### Screening crystals of space group R-3c for a wanted formation energy

This search goes through 11 crystals of space group R-3c to find one with a formation energy of -2.4598 eV/atom, within 0.0900 eV/atom. The formation energy is calculated for one candidate at a time, using PBEsol in Quantum ESPRESSO.

We start from the volume per atom of the candidates, which earlier calculations have already provided.

```
candidate  volume per atom (Å³)
HfHgO3                     12.9
K2Br3                      34.6
TiZnO3                     10.2
InF3                       15.2
Na2Br3                     27.9
Al5Ir                      14.9
Al2O3                       8.6
Li2Br3                     22.2
LaAlS3                     19.9
LiBiSe3                    23.9
Cs6Cl4O                    37.2
```

In earlier results for crystals of space group R-3c, the crystals with a higher formation energy were mostly the ones with a larger volume per atom, so we use the volume per atom to guide the search.

Our first calculation is for Cs6Cl4O. The result is -1.7886 eV/atom. The result is above the target, so we move to a smaller volume per atom and try Na2Br3, at 27.9 Å³. It gives -1.1748 eV/atom. Na2Br3 does not follow the rule of thumb: its result moved away from the target. So the volume per atom is not everything, and we continue. To bring the value down, we choose a crystal with a smaller volume per atom, namely Al5Ir (14.9 Å³). The result is -0.2566 eV/atom. For Al5Ir, the value went the wrong way despite the rule of thumb. Clearly the volume per atom does not tell the whole story, but we keep going. To bring the value down, we choose a crystal with a smaller volume per atom, namely Al2O3 (8.6 Å³). The result is -3.1071 eV/atom. A linear estimate from the last two results points to a volume per atom of roughly 10.0 Å³. The closest remaining candidate is TiZnO3, at 10.2 Å³, which gives -2.4218 eV/atom. This crystal meets the target of -2.4598 eV/atom within the tolerance, and the search ends.